The target is a density of 6.29 g/cm³ for HfS2 (CdI2 type), with an accepted deviation of 0.03 g/cm³. The required biaxial strain in the (0001) plane is found from a series of PBE+D3(BJ) calculations in GPAW 26.7.0. Runs are restricted to the settings -3, -1.5, 0, +1.5 and +3 %.

The first run is made at 0 % and gives 6.23 g/cm³.

The value obtained so far is too low. Since stretching a crystal usually lowers its density, the next run is made with −1.5 %, which gives 6.38 g/cm³.

The search is closed without a setting that meets the tolerance. For −1.5 % and 0 %, neighbouring settings, the results enclose the target of 6.29 g/cm³, but both miss it by more than allowed. 0 % gives the closer result, 6.23 g/cm³. From a linear fit through the two results, about −0.6 % is estimated for the target.